A crystal of required work function, sought among films with (101) faces

The 8 films with (101) faces considered here are calculated one at a time with r2SCAN in VASP, until one gives a work function of 4.354 eV within 0.050 eV.

The table below lists the mean nearest-neighbour distance for each candidate, taken from earlier calculations.

| candidate | crystal structure | film | mean nearest-neighbour distance (Å) |
|---|---|---|---|
| PtO(101) | P4_2/mmc | 8.0 Å | 2.0103 |
| TiNiSi4(101) | P4/mmm | 6.3 Å | 2.3532 |
| Zr2Fe(101) | I4/mcm | 8.3 Å | 2.5270 |
| LaNi2As2(101) | I4/mmm | 7.6 Å | 2.4352 |
| Zr2Rh(101) | I4/mcm | 8.4 Å | 2.6569 |
| Zr2Ni(101) | I4/mcm | 8.0 Å | 2.6052 |
| W2B(101) | I4/mcm | 5.4 Å | 2.2946 |
| KNi2Se2(101) | I4/mmm | 7.4 Å | 2.4843 |

Within films with (101) faces, earlier work shows that a smaller work function is mostly found together with a larger mean nearest-neighbour distance, and candidates are chosen accordingly. Starting with TiNiSi4(101), one obtains 4.998 eV. The result exceeds the target. The next candidate is therefore Zr2Ni(101), whose mean nearest-neighbour distance is larger at 2.6052 Å, and it yields 3.484 eV. Drawing a straight line through the two latest results gives a mean nearest-neighbour distance of roughly 2.4604 Å. KNi2Se2(101), with 2.4843 Å, is nearest among those remaining and returns 4.009 eV. The straight line through the two most recent results meets the target at a mean nearest-neighbour distance of about 2.4049 Å. Nearest of the rest is LaNi2As2(101), at 2.4352 Å, with a result of 4.537 eV. The search ended without a match. On the results so far and the rule that guided the search, the wanted crystal should have a mean nearest-neighbour distance between 2.4352 Å and 2.4843 Å, but none of the untried candidates falls within that range. The closest result was that of LaNi2As2(101), at 4.537 eV.